The task is to find the pressure at which Cu5Br4F (I4/mmm) has a lattice parameter c of 5.004 Å, within 0.007 Å, using GFN1-xTB in tblite 0.8.0. The choice is limited to 0, 3, 6 and 9 GPa, since runs are possible only there.

A first run at 0 GPa yields 5.146 Å. 6 GPa comes next and gives 5.048 Å. It was chosen because the value so far is too high and pressure usually shortens the lattice parameters. The last two runs, joined by a straight line, point to about 8.7 GPa. At 9 GPa, the nearest available setting, the value is 5.007 Å. The result is within the tolerance, and no further run is needed.